Among 16 crystals of the CdI2 type, we look for a Fermi velocity of 3.2 ×10⁵ m/s with a tolerance of 0.4 ×10⁵ m/s. The Fermi velocity of each candidate is calculated with LDA in VASP, one at a time.

The table below lists the mean nearest-neighbour distance for each candidate. These values come from earlier calculations.

```
candidate  mean nearest-neighbour distance (Å)
NiRu2                                   2.5683
Al2Cd                                   2.8462
MnFe2                                   2.3964
TiSe2                                   2.5147
Cu2Au                                   2.5186
Ag2Au                                   2.8219
MnCo2                                   2.3801
Co2Pd                                   2.4310
Na2H                                    2.3969
TaSe2                                   2.5740
GeSe2                                   2.5569
TaS2                                    2.4489
AsTe2                                   2.8975
ZrTe2                                   2.8639
WMo2                                    2.7038
ZnAl2                                   2.7614
```

The choice is guided by earlier results for crystals of the CdI2 type. In these, the crystals with a larger mean nearest-neighbour distance mostly also have a higher Fermi velocity.

Starting with WMo2, we obtain 7.7 ×10⁵ m/s. The result is above the target. The next choice is a crystal with a smaller mean nearest-neighbour distance: TaS2, at 2.4489 Å. It gives 5.7 ×10⁵ m/s. The value exceeds the target, so a crystal with a smaller mean nearest-neighbour distance comes next. For MnCo2, with 2.3801 Å, the result is 3.0 ×10⁵ m/s. This matches the target of 3.2 ×10⁵ m/s within the tolerance, so this crystal is the one we are looking for.